# Biaxial strain in the (100) plane needed for a given density in Cu2SnS3 (Cc)

At which biaxial strain in the (100) plane does the density of Cu2SnS3 (Cc) reach 4.597 g/cm³, within 0.009 g/cm³? Calculations with PBE+D3 in SIESTA 5.4.2 answer this. The settings available for runs are -1.6, -0.8, 0, +0.8 and +1.6 %, and no others.

We start at 0 %. The result is 4.683 g/cm³. The value so far is too high. We know that stretching a crystal usually lowers its density. This points to +1.6 % as the next setting. It gives 4.592 g/cm³. This falls within the tolerance of the target value, 4.597 g/cm³. The search ends after two runs.